The aim is to find, among 10 crystals of space group I4/mmm that contain oxygen, one with a minimum direct gap of 4.232 eV within 0.070 eV. Candidates are calculated one at a time with r2SCAN in the unnamed plane-wave code.

The volume per atom of every candidate is known from previous calculations and is tabulated as follows.

\begin{tabular}{lr}
\hline
candidate & volume per atom (Å³) \\
\hline
SrLi2Ta2O7 & 11.805 \\
Ba2PbO4 & 17.756 \\
Sr3Zr2O7 & 14.955 \\
Ba2SiO4 & 13.981 \\
Ba2SnO4 & 16.444 \\
Ba2GeO4 & 14.856 \\
Li2La2Si3O10 & 10.354 \\
K2La2Si3O10 & 11.533 \\
Ba3Sc2O6 & 16.757 \\
Zr2Pb3O7 & 15.146 \\
\hline
\end{tabular}

Among crystals of space group I4/mmm that contain oxygen, a larger volume per atom has in earlier results mostly gone with a smaller minimum direct gap. The search makes use of this.

For the first candidate, Sr3Zr2O7, the minimum direct gap is found to be 3.980 eV. This is too low, so a crystal with a smaller volume per atom is taken next: Ba2GeO4, whose volume per atom is 14.856 Å³. It gives 3.569 eV. The result for Ba2GeO4 does not follow the rule of thumb and lies further from the target. Factors other than the volume per atom must matter, so the search is continued. As the value is below the target, SrLi2Ta2O7 is tried next, having a smaller volume per atom (11.805 Å³). It yields 3.146 eV. Against the rule of thumb, SrLi2Ta2O7 lies further from the target. Other factors besides the volume per atom evidently play a part, and the search goes on. Since the result is too low, Li2La2Si3O10 is chosen next for its smaller volume per atom of 10.354 Å³. The result is 4.252 eV. The crystal therefore meets the requirement, and the search stops after four runs.